# Identification of a crystal with a specified effective electron mass among crystals that contain cadmium

An effective electron mass of 0.34 mₑ, within 0.01 mₑ, is the target of this search among 13 crystals that contain cadmium. For each candidate, the effective electron mass is obtained from a separate PBEsol calculation in VASP 6.6.1.

For each candidate, the band gap obtained in earlier calculations is shown below.

```
candidate	structure	band gap (eV)
ScCdPS	R3m	1.76
MgZn4CdTe6	Cm	1.07
Be4CdS5	R3m	1.85
Mg2ZnCdHg2Te6	Pmm2	0.62
ZnCd3Te3S	R3m	0.60
RbYCdN2	P222	0.31
KCdP	P4/nmm	0.58
Mg6CdTe4Se3	R3m	1.18
MgScGa3CdO8	R3m	2.39
Mg2ZnCdO4	Pmm2	1.27
MgCd3TeSe3	P3m1	0.60
Zn2CdSn3O6	Cm	1.15
ZnCd2S3	C2	1.26
```

Candidates are selected using a trend found in earlier results for crystals that contain cadmium: those with a larger band gap mostly have a larger effective electron mass. For Mg6CdTe4Se3, the first candidate, the calculated effective electron mass is 0.17 mₑ. The last result falls short of the target. A candidate with a larger band gap is therefore calculated: Be4CdS5 (1.85 eV), which yields 0.58 mₑ. From the last two results, a linear estimate points to a band gap of roughly 1.46 eV. Among those left, Mg2ZnCdO4 is closest with 1.27 eV. It returns 0.24 mₑ. This result is below the target, so a crystal with a larger band gap is taken next: ScCdPS, whose band gap is 1.76 eV. It gives 0.25 mₑ. The search was concluded without a match after four runs. Based on the results obtained and the rule used to guide the search, the sought crystal is expected to have a band gap between 1.76 eV and 1.85 eV, but none of the untried candidates falls within this range. The closest result was obtained for ScCdPS, with 0.25 mₑ.